### Locating a chosen mean nearest-neighbour distance among crystals of two elements

This section searches 11 crystals of two elements for a crystal with a mean nearest-neighbour distance of 1.467 Å, to within 0.030 Å. Each candidate in turn is calculated in VASP with rev-vdW-DF2.

As a guide, the known mean atomic mass of each candidate is collected in the table that follows.

| candidate | structure | mean atomic mass (u) |
|---|---|---|
| Sb2O3 | Fd-3m | 58 |
| MgRh | CsCl type | 64 |
| FeSe2 | Pnnm | 71 |
| In2Te3 | R-3m | 122 |
| MoN | I4/mmm | 55 |
| MnI2 | CdI2 type | 103 |
| HBr | Cmc2_1 | 40 |
| NiSe | NiAs type | 69 |
| MoP | WC type | 63 |
| W3N | P6_322 | 141 |
| AlNi | CsCl type | 43 |

Among crystals of two elements, a higher mean atomic mass has mostly gone together with a larger mean nearest-neighbour distance in earlier results, and the search makes use of this.

1. The first candidate is MgRh, whose mean nearest-neighbour distance comes out at 2.684 Å.
2. With the last value too high, HBr is taken next, as its mean atomic mass (40 u) is lower. The calculation yields 1.472 Å.

With this result inside the tolerance, the search among the crystals stops here.